Search over biaxial strain in the (11-20) plane for the target volume per atom of AlInSbP (P3m1)

Objective: find the biaxial strain in the (11-20) plane at which the volume per atom of AlInSbP (P3m1) reaches 27.6 Å³, within 0.1 Å³. Method: PBE calculations in VASP 6.6.1. Runs are available only at the following settings: -3, -2, -1 and 0 %.

A first calculation at -3 % returns 27.0 Å³. Stretching a crystal usually gives it more volume. With the value too low, this points to -2 % as the next setting. Result: 27.3 Å³.

By a linear estimate, the target lies at about -1.0 %. Running at the nearest available setting, -1 %, gives 27.6 Å³. The result meets the target of 27.6 Å³ within tolerance. The search ends after three runs.